13 crystals that contain zinc are candidates. Target band gap: 4.30 eV, within 0.10 eV. Each is calculated in turn with HSE03 in the unnamed code. Structures were relaxed beforehand with PBEsol.

Known mean atomic mass of the candidates:

\begin{tabular}{lrr}
\hline
candidate & structure & mean atomic mass (u) \\
\hline
ZnCdO2 & Pmn2\_1 & 52.45 \\
Mg3ZnO4 & P4/mmm & 25.29 \\
MgZnBi4O12 & Pm & 62.09 \\
ZnIn2O4 & spinel & 51.29 \\
ZnCdHg4S6 & Cm & 97.71 \\
MgZnO2 & P-4m2 & 30.42 \\
Zn4SiGeO8 & I-4 & 35.02 \\
Mn3ZnGe2 & P6/mmm & 62.58 \\
ZnO & wurtzite & 40.69 \\
ZnCdO2 & P-4m2 & 52.45 \\
MgZnHgO3 & P3m1 & 56.38 \\
CaMgZnO3 & P3m1 & 29.63 \\
Mg5Zn2O7 & C2/m & 26.02 \\
\hline
\end{tabular}

The choice is guided by earlier results for crystals that contain zinc: where the mean atomic mass is higher, the band gap is mostly smaller.

Beginning with ZnIn2O4, the result is 2.72 eV. The result is too low, so CaMgZnO3 follows, its mean atomic mass lower at 29.63 u. Result 3.31 eV. That is too low, so the next candidate has a lower mean atomic mass: Mg3ZnO4, with 25.29 u. It gives 4.26 eV. That meets the target. The search ends with this crystal after three runs.